**Finding a target longitudinal speed of sound among crystals of three elements**

We search 10 crystals of three elements for one whose longitudinal speed of sound equals 5.409 km/s within 0.100 km/s. Each candidate requires a calculation with PBE, carried out in SIESTA 5.4.2. The mean atomic mass is already known for each candidate and is listed below.

```
candidate         structure  mean atomic mass (u)
K4HBr3                Pm-3m                    50
Al2RhOs             Heusler                    87
ZnCd2Te3              I-4m2                   112
KTaO3      cubic perovskite                    54
Cd4TeSe3              P-43m                   102
MgZnSe2                R-3m                    62
CsLiS              P6_3/mmc                    57
GeSn3O8                Cmmm                    46
HgCdTe2               P-4m2                   142
KNiF3      cubic perovskite                    31
```

For crystals of three elements, earlier results indicate that a higher mean atomic mass mostly goes with a lower longitudinal speed of sound, and the choice of candidates is guided by this.

For KTaO3, taken first, the result is 7.189 km/s. This is too high, so a crystal with a higher mean atomic mass is chosen next: Cd4TeSe3, with a mean atomic mass of 102 u. It gives 3.394 km/s. A linear estimate from the last two results suggests a mean atomic mass of about 77 u. The closest remaining candidate is Al2RhOs, at 87 u, which yields 6.100 km/s. The rule guiding the search and the values computed so far both point to a mean atomic mass from 87 u to 102 u. Every candidate not yet tried lies outside this interval. The search therefore ends after three runs, with Al2RhOs closest at 6.100 km/s.